This section searches 11 crystals with the Heusler structure that contain antimony for a density of states near the Fermi level of 0.42 states/eV per atom, with a tolerance of 0.01 states/eV per atom. Each candidate is calculated in turn with PBEsol using Quantum ESPRESSO 7.5.

The following table reports the volume per atom of each candidate from earlier calculations.

```
candidate  volume per atom (Å³)
NaAg2Sb                    20.0
FeNi2Sb                    13.0
ZrNi2Sb                    15.2
NaAu2Sb                    19.8
Li2CuSb                    15.1
InNi2Sb                    15.6
TiNi2Sb                    13.8
ScNi2Sb                    14.7
MnNi2Sb                    13.3
MnPd2Sb                    16.1
MgNi2Sb                    14.2
```

For crystals with the Heusler structure that contain antimony, earlier results indicate that the volume per atom and the density of states near the Fermi level mostly move in opposite directions: a larger volume per atom tends to accompany a smaller value of density of states near the Fermi level. The choice of candidates follows this. For InNi2Sb, the first candidate, the calculation gives 0.53 states/eV per atom. Too high a value calls for a larger volume per atom, so MnPd2Sb (16.1 Å³) follows. It gives 0.42 states/eV per atom. This crystal matches the target 0.42 states/eV per atom, so the search stops here after two runs.